At which pressure does the density of Ba2CuSe3 (P-6) hit 4.0 g/cm³, within 0.1 g/cm³? We find out by running PET-MAD-S 1.6 calculations in UPET. The settings available for runs are 0, 1.5, 3 and 4.5 GPa, and only those.

The first run, at 4.5 GPa, gives 4.7 g/cm³. So far the result is too high. We know that pressure raises the density, so that points to 3 GPa as the next setting. It gives 4.5 g/cm³. A straight line through the last two runs reaches the target at about -0.7 GPa. The nearest available setting is 0 GPa, which gives 4.0 g/cm³. Good enough: it is inside the tolerance band around 4.0 g/cm³, so no further runs are needed.